Target: a Young's modulus of 206 GPa, within 3 GPa, among 8 crystals of space group Cmmm that contain silicon. Each candidate is calculated in turn with PBEsol in Quantum ESPRESSO 7.5. Earlier calculations give the following values of formation energy for the candidates.

| candidate | formation energy (eV/atom) |
|---|---|
| LaYRu4Si4 | -0.9056 |
| SiGe2SnO8 | -1.9394 |
| HfSiO4 | -3.0360 |
| ZrSiO4 | -2.9523 |
| TiSiO4 | -2.9207 |
| SnSiO4 | -2.1465 |
| SiGeSn2O8 | -1.9280 |
| SiGe2PbO8 | -1.6758 |

Earlier results for crystals of space group Cmmm that contain silicon show that those with a higher formation energy mostly have a lower Young's modulus. This was used to guide the choice.

SiGe2SnO8 is calculated first. Its Young's modulus comes out as 329 GPa. To bring the result down, LaYRu4Si4 is calculated next, with a higher formation energy of -0.9056 eV/atom. It gives 206 GPa. This crystal is the one sought, and the search ends.